What biaxial strain in its plane brings the film height of In2TeSe (single layer) to a target value

At what biaxial strain in its plane does In2TeSe (single layer) get a film height of 5.570 Å, within 0.009 Å? Calculations with PBE in VASP 6.6.1 answer that. Keep in mind that calculations could only be done for -2, -1, 0, +1 and +2 %.

The first run, at 0 %, gives 5.479 Å.

The result falls short, but one point can't tell which way to move. At +1 %, the second run gives 5.434 Å.

Based on a straight line through the previous two runs, about -2.0 % should do it. Running at -2 %, the nearest option, gives 5.565 Å.

With that, the target is met within tolerance and no further runs are needed.